Picking one of the films that contain titanium by its density of states near the Fermi level

Question: which of these 14 films that contain titanium reaches a density of states near the Fermi level of 0.856 states/eV per atom, within 0.030 states/eV per atom? We answer it with PBEsol in GPAW, one candidate per run. Earlier calculations provide one more number per candidate, the mean nearest-neighbour distance. See the table.

```
candidate	crystal structure	film	mean nearest-neighbour distance (Å)
Hf3TiN2(010)	Amm2	11.2 Å	2.15
Ti3AlSi2(100)	–	10 Å, Al at the surface	2.47
TiTaC2(110)	P4/mmm	4.4 Å	2.13
Ti2NiIrSi2(100)	Pmn2_1	7.4 Å	2.37
TiAlCoCu(110)	Pmm2	8.7 Å	2.41
Ti2AlMo(110)	Heusler	6.7 Å	2.66
Ti2Al3Co(110)	P4mm	6.1 Å	2.54
Ti11Nb2(0001)	–	12 Å, Nb at the surface	2.62
TiMoSi2(010)	P-6m2	5.8 Å	2.48
TiTa(100)	Cmmm	9.7 Å	2.74
TiPtSi2(100)	Pmn2_1	6.0 Å	2.49
Zr2TiN3(001)	Immm	14.1 Å	2.15
TiCu(11-20)	WC type	7.9 Å	2.45
Zr2Ti11(0001)	–	12 Å, Zr at the surface	2.69
```

We use a trend from earlier results. In films that contain titanium, a larger mean nearest-neighbour distance usually comes with a higher density of states near the Fermi level. First we calculate Hf3TiN2(010). Its density of states near the Fermi level is 0.760 states/eV per atom. The result is too low. Next comes a crystal with a larger mean nearest-neighbour distance. We take Ti2NiIrSi2(100) (2.37 Å) and get 0.838 states/eV per atom. This value is close enough to 0.856 states/eV per atom. We have found our crystal.